# A target band gap among crystals that contain sulfur

The goal is to find, among 10 crystals that contain sulfur, a crystal with a band gap of 3.1 eV. A deviation of 0.1 eV is accepted. The band gap of each candidate is computed separately with LDA+SOC in GPAW. Structural relaxation was done separately, using r2SCAN. Below, the candidates are listed with their known mean atomic mass.

```
candidate,structure,mean atomic mass (u)
Na3BS3,C2/c,25.1
Ba2TiSnS6,P4mm,63.4
Li2S,antifluorite,15.3
Al2Cu2TeS3,C2,50.6
Ge3TeSeS,P3m1,76.1
ZnCuAgSnS4,I-4,60.5
Na3BSe2S,Cc,38.5
Al2CuAuS4,I-4,55.3
Cu2ZnSnS4,I-42m,54.9
Zn3TeSeS,P3m1,72.5
```

The choice of candidates follows a trend seen in earlier results for crystals that contain sulfur. In these, a higher mean atomic mass usually comes with a smaller band gap. First, Al2CuAuS4 is calculated. The result is 1.1 eV. Too low, so we move to a lower mean atomic mass. The candidate is Na3BS3, at 25.1 u. The calculation yields 2.4 eV. The result falls short of the target. So we choose Li2S, whose mean atomic mass is lower at 15.3 u. Its result is 3.1 eV. This is the crystal that was looked for. No further candidates need to be checked.